Searching among crystals that contain selenium for a wanted formation energy

Calculations with LDA in CP2K are used to identify which of 12 crystals that contain selenium reaches a formation energy of -0.280 eV/atom, within 0.030 eV/atom, by taking the candidates one at a time. For each candidate, the mean atomic mass is known in advance, as shown in the following table.

```
candidate	structure	mean atomic mass (u)
Al3GaSe6	Cm	62.4
Al2GaInSe6	R3	71.2
Al8Se7S	Pm	50.0
Sn6Te5Se	C2/m	119.1
Hg6TeSeS4	P3m1	128.2
GeSeS	C2/m	61.2
Al2TeSe	R3m	65.1
Zn7SeS6	Imm2	52.1
Ga2Ge2Se5	P-3m1	75.5
TiSn3Te3SeS4	Cm	82.8
Zr3TiSe8	P-43m	79.4
Cd3TeSe2	P3m1	103.8
```

For crystals that contain selenium, earlier results suggest that the mean atomic mass and the formation energy tend to rise together: a higher mean atomic mass mostly comes with a higher formation energy. This guides the choice of candidates.

The search begins with Al3GaSe6, which yields -0.748 eV/atom.

That result is too low, so a crystal with a higher mean atomic mass comes next: Cd3TeSe2, whose mean atomic mass is 103.8 u. It gives -0.460 eV/atom.

Since the value lies below the target, we turn to a crystal with a higher mean atomic mass, namely Sn6Te5Se with 119.1 u, and obtain -0.259 eV/atom.

With that, the search is over, since this crystal matches the target within the tolerance after three runs.